Calculations with HSE06 in the unnamed plane-wave code were used to locate the biaxial strain in the (110) plane at which the volume per atom of InP (zinc blende) came to 25.4 Å³, within 0.1 Å³. Only the settings -2, -1, 0, +1 and +2 % were available for the calculations.

The search began at 0 %, which gave 25.7 Å³. The result was too high, so the next setting was taken on the side indicated by the relation that stretching a crystal usually gives it more volume. −1 % was then calculated, giving 25.4 Å³. With this value within the tolerance, the search ended.